### Share of S replaced by Se as a means of setting the lattice parameter a of Mg2GaAgS4 (Pmn2_1)

Calculations with r2SCAN in VASP are used to locate the share of S replaced by Se at which the lattice parameter a of Mg2GaAgS4 (Pmn2_1) reaches 8.45 Å to within 0.02 Å. Runs are limited to 0, 37.5, 50, 87.5 and 100 %, and no intermediate settings are available.

We begin at 50 %, which gives 8.26 Å. The value falls short of the target. Since one run alone does not indicate the direction, we try 0 % next and obtain 8.07 Å. Drawing a straight line through the two most recent points gives about 100 % for the target. The closest setting we can use is 100 %, and it yields 8.46 Å. With this, the target of 8.45 Å is met within the tolerance, and the search stops here.